The task: find which of 13 crystals of space group P4/m reaches an effective electron mass of 0.350 mₑ, within 0.010 mₑ, calculating one candidate at a time with PBE in Quantum ESPRESSO 7.5.

The table lists the band gap of each candidate from earlier calculations.

| candidate | band gap (eV) |
|---|---|
| Na2TaNbO6 | 1.97 |
| KNa2SbI6 | 0.30 |
| Rb4BrClF2 | 3.66 |
| KNa2SbCl6 | 1.19 |
| Li2TaSbO6 | 1.67 |
| Tl12Br8NF | 1.05 |
| Sr4Zr2SnPbO12 | 1.77 |
| Cs2SnPbI6 | 1.05 |
| KNa2SbBr6 | 0.78 |
| Li2TaNbO6 | 2.07 |
| Na2SnPbI6 | 1.12 |
| TaNbAg2O6 | 1.36 |
| Tl2SnPbI6 | 1.10 |

For crystals of space group P4/m, earlier results link a larger band gap to a larger effective electron mass in most cases, which guides the choice of candidate. The first candidate is Tl2SnPbI6, with an effective electron mass of 0.165 mₑ. Too low. Moving to a larger band gap, the next candidate is Li2TaNbO6 (2.07 eV), which yields 0.466 mₑ. A straight line through the last two results puts the target at a band gap of about 1.70 eV. Of the crystals left, Li2TaSbO6 comes nearest (1.67 eV), and it gives 0.356 mₑ. This crystal is the one looked for, found after three runs.